Goal: find the strain along [0001] under uniaxial stress at which YAl3O6 (R3) has a volume per atom of 9.558 Å³ (±0.007 Å³). All runs used HISS in the unnamed plane-wave code. Runs are only available at 0, +0.75, +1.5 and +2.25 %.

I started at 0 % and got 9.464 Å³. Since stretching a crystal usually gives it more volume and the value so far is too low, +1.5 % is the next setting to try. It gives 9.557 Å³. That is within the tolerance, so the search stops here.